A target effective electron mass in crystals of three elements

The goal: among 10 crystals of three elements, find an effective electron mass of 0.26 mₑ. Within 0.01 mₑ is fine. The effective electron mass comes from PBEsol, run in Quantum ESPRESSO, candidate by candidate. Here is what earlier calculations give for the band gap of each candidate.

```
candidate         band gap (eV)
SnSiO4 (I4_1md)           2.373
Ca2GeO4 (I4/mmm)          3.252
Mg5TeSe4 (Imm2)           1.832
LiAlSe2 (R3m)             0.750
Na2PdC2 (P-3m1)           0.731
Ca2SnO4 (I4/mmm)          2.934
GePbC2 (P-4m2)            0.448
Rb4IBr3 (Pm-3m)           4.034
SiC3N4 (Pm)               1.303
Sr6GeO8 (Fm-3m)           1.741
```

In crystals of three elements, earlier results link the two. A larger band gap mostly means a larger effective electron mass. We let that steer the choice.

1. We start with Ca2GeO4. Its effective electron mass comes out at 0.44 mₑ.
2. Above target. Next is SnSiO4, whose band gap is smaller, at 2.373 eV. We get 0.28 mₑ.
3. That's above the target. We go for a smaller band gap: Mg5TeSe4, with 1.832 eV. Result: 0.18 mₑ.

Here is where the search stands after three runs. Going by the results and the rule that guided us, the crystal we want should have a band gap between 1.832 eV and 2.373 eV. No candidate left to try sits in that window. The closest result was for SnSiO4, with 0.28 mₑ.